## Picking a crystal by its ionisation energy from among films that contain barium

Using PBE in SIESTA, I searched 8 films that contain barium for an ionisation energy of 4.783 eV, within 0.080 eV, one calculation at a time. All structures were first relaxed with r2SCAN, and the calculations start from those.

Before choosing, it helps to look at the band gap of the candidates, which earlier calculations have already supplied. The table below gathers them.

| candidate | crystal structure | film | band gap (eV) |
|---|---|---|---|
| BaSnS2(010) | P2_1/c | 6.2 Å | 2.14 |
| BaTeS2(100) | P-42_1m | 7.2 Å | 1.46 |
| BaZrO3(100) | I4/mcm | 11.9 Å | 3.50 |
| Ba2TaBiO6(010) | C2/m | 12.2 Å | 2.73 |
| BaSe2(010) | C2/c | 7.2 Å | 0.76 |
| Ba2PCl(11-20) | R-3m | 4.6 Å | 1.96 |
| Ba2YNbO6(110) | Fm-3m | 6.0 Å | 2.64 |
| BaCd2P2(11-20) | P-3m1 | 6.7 Å | 0.62 |

For films that contain barium, earlier results show a clear tendency: a larger band gap mostly comes with a higher ionisation energy. I let this guide the choice. First up is BaZrO3(100), with an ionisation energy of 5.621 eV. The result is above the target, so I picked Ba2TaBiO6(010), whose band gap is smaller at 2.73 eV. It gives 4.810 eV. The search ends with Ba2TaBiO6(010), which gives 4.810 eV, after two runs.